Selection among crystals that contain tantalum by formation energy

Candidates: 12 crystals that contain tantalum. The formation energy of each is calculated in turn with PBEsol in VASP until one reaches -2.10 eV/atom within 0.10 eV/atom. Candidate mean nearest-neighbour distances from earlier calculations are tabulated below.

| candidate | mean nearest-neighbour distance (Å) |
|---|---|
| TaSbSe5 (P2/m) | 2.559 |
| HfTa2WO8 (P-1) | 2.018 |
| Zr2TaWSi4 (Pmmm) | 2.600 |
| TaAg3 (Cu3Au type) | 2.894 |
| Ta3Al3C5 (P6_3/mmc) | 2.080 |
| TaGaN2O (C2/m) | 1.933 |
| HfTaSi2 (P2_1/m) | 2.527 |
| TaVBi2O8 (I-4m2) | 1.885 |
| Ta2Nb2CN (P3m1) | 2.165 |
| Sr2HfTaO6 (C2/m) | 2.130 |
| Ta4Nb4SiCN4 (C222) | 2.138 |
| ScTaGa2 (Pmm2) | 2.809 |

For crystals that contain tantalum, earlier results show that those with a larger mean nearest-neighbour distance mostly have a higher formation energy. The next candidate is chosen on this basis.

Starting with ScTaGa2, the calculated formation energy is -0.23 eV/atom.

Since the value exceeds the target, Ta2Nb2CN is chosen next for its smaller mean nearest-neighbour distance of 2.165 Å. Result: -0.80 eV/atom.

The result is above the target, so the next candidate has a smaller mean nearest-neighbour distance: TaVBi2O8, at 1.885 Å. It gives -2.10 eV/atom.

This crystal is the one sought. The search is complete.